To find out which share of In replaced by Al brought the mean nearest-neighbour distance of GaIn4As2P3 (Cm) to 2.48 Å (within 0.01 Å), I did a series of calculations in VASP 6.6.1 with PBEsol. The set of settings open to calculation was 0, 25, 50, 75 and 100 %, and nothing else.

Starting at 0 %, I got 2.53 Å. The result from the first run, made at an end setting, was too high. Because no setting existed past that end, the search could only continue in one direction, and 50 % gave 2.43 Å. Drawing a straight line through the last two results put the target at roughly 25 %, so I ran the closest available setting, 25 %. It gave 2.47 Å. That was within the tolerance of the target, so the search stopped there.